The biaxial strain in its plane that brings the film height of GeSb2Te4 (single layer) to 11.260 Å ± 0.010 Å is sought, using PET-MAD-S 1.6 in UPET. The available settings are limited to -0.75, 0, +0.75 and +1.5 %. No other values can be run.

Run 1 is at 0 %: 11.157 Å.

Below target, direction unknown. Next run at −0.75 %: 11.254 Å. With this result inside the tolerance, the search ends. It took two runs.